One of 13 crystals of the WC type is wanted with a basal-plane phonon-limited resistivity at 300 K of 8.66 μΩ cm, within 0.70 μΩ cm. Candidates are calculated one at a time with PBEsol, using the unnamed plane-wave code.

The table below gathers the Drude plasma energy of each candidate, taken from earlier calculations.

```
candidate  Drude plasma energy (eV)
LiPd                          6.321
CuPt                          6.929
MoC                           4.294
AlCu                          6.199
CuAg                          8.556
WP                            6.031
AgPd                          6.445
GaAg                          7.689
MoGe                          3.477
VS                            4.726
ZnPt                          7.729
NbS                           6.254
IrRu                          8.125
```

Earlier results for crystals of the WC type offer a useful guide: among them, a higher Drude plasma energy mostly goes with a lower basal-plane phonon-limited resistivity at 300 K. That pattern shapes the choice of which candidate to try. To start with, CuPt is calculated and gives 3.52 μΩ cm. Being too low, the result points towards a lower Drude plasma energy, so WP is tried next. Its Drude plasma energy is 6.031 eV, and it yields 11.97 μΩ cm. The value lies above the target. A higher Drude plasma energy is needed, and LiPd, with 6.321 eV, gives 2.76 μΩ cm. The value lies below the target. A lower Drude plasma energy is needed, and AlCu, with 6.199 eV, gives 8.02 μΩ cm. This is within the tolerance of the target value, so this crystal is the answer.